Sought: the pressure that brings the density of ZnHgTeS (R3m) to 7.098 g/cm³, within 0.040 g/cm³. Each run uses revPBE+D3(BJ) in VASP. Only the settings 0, 2, 4, 6 and 8 GPa are available for calculation, and no values in between can be run.

A first run at 8 GPa yields 7.440 g/cm³.

It is known that pressure raises the density. Because the current value is too high, the next run used 6 GPa and obtained 7.268 g/cm³.

A linear estimate puts the target at roughly 4.0 GPa, so the next run is at 4 GPa, the closest setting. It gives 7.080 g/cm³.

That result is within the tolerance, and the search stops after three runs.

Each run mentioned above appears in the table below, listed in the order it was made.

```
pressure (GPa)  density (g/cm³)
8                         7.440
6                         7.268
4                         7.080
```